This section looks for the biaxial strain in the (0001) plane at which NaRhO2 (R-3m) has a band gap of 1.328 eV. A deviation of 0.005 eV is allowed. The calculations use PBEsol in VASP. Results can be computed for -4.5, -3, -1.5 and 0 %, but not for any other setting.

I started at −3 %. This gives 1.312 eV. This value is too low. One run does not show which way to go. So a second run is made at 0 %. It gives 1.195 eV. The last step was in the wrong direction. The search turns around. The run at −4.5 % gives 1.325 eV. The result matches 1.328 eV within the tolerance. So the search stops after three runs.